Finding the share of N replaced by C at which TaNbN2 (Pmm2) reaches a target density of states near the Fermi level

At what share of N replaced by C does TaNbN2 (Pmm2) reach a density of states near the Fermi level of 0.43 states/eV per atom, within 0.03 states/eV per atom? Calculations with PBE in VASP can answer that, as follows. The set of settings is fixed at 0, 25, 50, 75 and 100 %, and runs outside that set are not possible.

The first run, at 0 %, gives 0.09 states/eV per atom. At an end of the range, the first value was too low. There is nothing further out to try, so the search steps inward to 25 %, where the value is 0.35 states/eV per atom. That moved in the right direction but not far enough. Going further, to 50 %, gives 0.52 states/eV per atom. The neighbouring settings 25 % and 50 % give results on either side of 0.43 states/eV per atom, but both miss the tolerance, and there is nothing in between to try. The better of the two is 25 %, with 0.35 states/eV per atom. Linear interpolation between them suggests the target would be reached at about 37 %.